Which of 11 crystals of two elements has a shear modulus of 80 GPa, within 3 GPa? Runs with PBEsol in VASP test one candidate at a time.

Known values of mean nearest-neighbour distance from earlier calculations are given in the table for each candidate.

| candidate | structure | mean nearest-neighbour distance (Å) |
|---|---|---|
| PdSb | NiAs type | 2.74 |
| In3Ir2 | P-3m1 | 2.72 |
| LuNi2 | cubic Laves | 2.61 |
| LiMg | WC type | 3.09 |
| CrMo3 | Fm-3m | 2.65 |
| ZrP | rock salt | 2.62 |
| Al2O3 | Cmc2_1 | 1.73 |
| GaN | R-3m | 1.74 |
| ZnNi3 | Cu3Au type | 2.49 |
| SiSb | P6_3/mmc | 2.71 |
| AlNi | WC type | 2.46 |

The choice uses a trend seen before in crystals of two elements. Crystals of this kind with a larger mean nearest-neighbour distance mostly have a lower shear modulus.

Run 1 is for PdSb. It gives 35 GPa.

Below the target. Next candidate: ZnNi3, with a smaller mean nearest-neighbour distance of 2.49 Å. Result: 74 GPa.

A straight line through the last two results puts the target at a mean nearest-neighbour distance of about 2.45 Å. Of the candidates left, AlNi comes nearest with 2.46 Å, and it gives 77 GPa.

It meets the target of 80 GPa within the tolerance. The search stops after three runs.